The search covers 11 crystals that contain bismuth, looking for a band gap of 4.31 eV within 0.10 eV, and each candidate is calculated individually with HSE06@PBE in GPAW. Before these calculations, all structures had been relaxed with PBE. For all candidates the mean atomic mass is known in advance, as shown in the following table.

```
candidate,structure,mean atomic mass (u)
BiSI,Pnma,122.6
NbPb2BiO6,Amm2,81.2
LaGa2BiO6,R3,58.3
Sr2BiAsO6,I4/m,55.5
LaAl2BiO6,I-42m,49.8
LaAl2BiO6,R32,49.8
NaLiBi2F12,R-3m,42.2
Cs2TlBiI6,Fm-3m,144.1
Na2Bi2Te3Se,Imm2,115.7
LuAl2BiO6,P4/mmm,53.4
RbBiO2,C2/c,81.6
```

Among crystals that contain bismuth, earlier results indicate that a higher mean atomic mass usually goes with a smaller band gap. That trend is used to guide the search. The first candidate is Sr2BiAsO6, and its band gap comes out at 2.72 eV. As the result lies below the target, the search continues with NaLiBi2F12, where the mean atomic mass is lower at 42.2 u, and obtains 4.69 eV. That is too high, so the next candidate should have a mean atomic mass that is higher: LuAl2BiO6, with 53.4 u. It gives 4.28 eV. This is the crystal we were looking for, so the search stops here.